**Selection of a crystal from crystals that contain titanium by its Debye temperature**

The question is which of 10 crystals that contain titanium has a Debye temperature of 563.70 K, within 20.00 K. The Debye temperature is calculated with SevenNet-0 in SevenNet, one candidate at a time. Earlier calculations give the volume per atom for every candidate. The table lists them.

```
candidate            volume per atom (Å³)
HfTiCN (I-4m2)                     11.124
TiSi2GeN4O2 (P1)                   13.556
TiTaW2 (P4mm)                      16.456
TiCo2MoSi2 (Pmn2_1)                12.846
HfTiAsC (P4/mmm)                   15.500
Zr4TiC2N3 (I4/mmm)                 12.101
Li7TiO6 (R3)                        9.334
TiVGe4 (F222)                      15.465
TiCo2Sn (Heusler)                  14.116
Ti2CuMo9 (C2/m)                    15.521
```

Guide for the search: earlier results for crystals that contain titanium. In these, the Debye temperature is mostly lower where the volume per atom is larger. Run 1: Ti2CuMo9. Result: 255.69 K. The result falls short. The search moves to a smaller volume per atom. The candidate is HfTiCN, at 11.124 Å³. The result is 574.85 K. The condition is fulfilled by this crystal. No further candidates are examined.